# Setting the lattice parameter c of Ga6Sb5As (Cm) through the choice of share of Ga replaced by In

Calculations with PBE in VASP determine at which share of Ga replaced by In the lattice parameter c of Ga6Sb5As (Cm) reaches 8.71 Å within 0.03 Å. Calculations are available only at 0, 16.7, 50, 83.3 and 100 %.

We start at 100 %, which gives 9.30 Å. The first run, at the limit of the available settings, gave too high a value. Only the settings on one side are left, and 50 % is tried next: 8.98 Å.

A straight line through the last two runs reaches the target at about 8 %. The nearest available setting, 0 %, gives 8.70 Å. This is within tolerance of the target, and the search ends.